**Finding a target elastic constant C13 among crystals that contain potassium**

Among 9 crystals that contain potassium, the question is which has an elastic constant C13 of 19.7 GPa, within 0.6 GPa. To answer it, candidates are calculated in turn with PET-OMat-S in UPET 0.3.1. The following table collects the mean nearest-neighbour distance of the candidates from earlier calculations.

| candidate | structure | mean nearest-neighbour distance (Å) |
|---|---|---|
| K4BeAsP | R3m | 2.7859 |
| KScFe2O4 | P4/mmm | 2.1438 |
| KLiMoN2 | P-4m2 | 2.1600 |
| KNbCuN2 | P-4m2 | 2.2496 |
| K3NbSe4 | R3c | 2.7803 |
| KYBr2Cl2 | R3m | 2.8843 |
| KVS2 | R3m | 2.6325 |
| K6ZnTe4 | P6_3mc | 3.1808 |
| KLiHfN2 | P-4m2 | 2.2462 |

To choose among the candidates, we use what earlier results for crystals that contain potassium show: a larger mean nearest-neighbour distance mostly comes with a lower elastic constant C13.

The first calculation, for K6ZnTe4, gives an elastic constant C13 of 10.9 GPa.

That is too low, so the next candidate has a smaller mean nearest-neighbour distance: K3NbSe4, with 2.7803 Å. It gives 8.7 GPa.

With K3NbSe4 the value moved away from the target. The mean nearest-neighbour distance is a useful guide but not a complete one, so we continue. Since the result lies below the target, we turn to a crystal with a smaller mean nearest-neighbour distance. This is KNbCuN2, at 2.2496 Å, and it gives 19.5 GPa.

The search ends with this crystal, after three runs.